Using PBEsol in CP2K 2026.2, we calculate the band gap of 10 crystals of space group P-6m2 that contain oxygen one by one until one reaches 4.87 eV within 0.20 eV. Before these calculations, all structures had been relaxed with r2SCAN. The mean atomic mass of each candidate is already known:

```
candidate	mean atomic mass (u)
KSrCO3F	29.4
In2CdGeO6	51.1
TiSiO4	23.3
Na2SnPbO4	54.5
HfSiO4	45.1
HfIn2CdO6	61.7
ZrSiO4	30.6
Li2SnPbO4	50.5
Ag2SnPbO4	75.7
BaSrO2	64.2
```

For crystals of space group P-6m2 that contain oxygen, earlier results link a higher mean atomic mass mostly to a smaller band gap. The next candidate is chosen accordingly.

We start with Ag2SnPbO4. Its band gap comes out as 0.00 eV.

Below target. The next candidate, HfSiO4, has a lower mean atomic mass of 45.1 u and gives 4.84 eV.

This is the crystal that was looked for, and the search ends.